For AlS (P6_3/mmc), the lattice parameter c should come to 14.926 Å, within 0.070 Å, and the task is to find the pressure that does this. Calculations are made with rVV10 in Quantum ESPRESSO. For reference, the settings that can be run are 0, 1.5, 3 and 6 GPa. Values in between cannot be computed directly.

At 0 GPa the result is 15.725 Å.
So far the result is too high. It is known that pressure usually shortens the lattice parameters. That points to 1.5 GPa as the next setting, and it gives 15.345 Å.
A linear estimate from the last two points puts the target near 3.2 GPa. I run at 3 GPa, the closest setting, and get 15.094 Å.
Closer, but not there yet. I continue to 6 GPa and get 14.752 Å.
Result: no suitable setting. 3 GPa and 6 GPa are adjacent, and the target of 14.926 Å falls between their values, though neither is within the tolerance. Of the two, 3 GPa is closer, giving 15.094 Å. Linear interpolation suggests the target would be met at about 4.5 GPa.